In this example we want to find the biaxial strain in the (001) plane at which the density of states at the Fermi level of TiNi (P4/nmm) comes to 1.40 states/eV per atom, within 0.01 states/eV per atom. We answer this with calculations using optB86b-vdW in VASP. Only 0, +1, +2 and +3 % are available as settings for the runs, and any answer must be chosen from among them.

To get started, we calculate at +1 % and obtain 1.21 states/eV per atom. So far the result is too low. With only one point we do not know which way the setting should move, so a second run at +3 % follows, giving 1.40 states/eV per atom. The result lies within the tolerance, which means the search is finished. Reaching 1.40 states/eV per atom took two runs.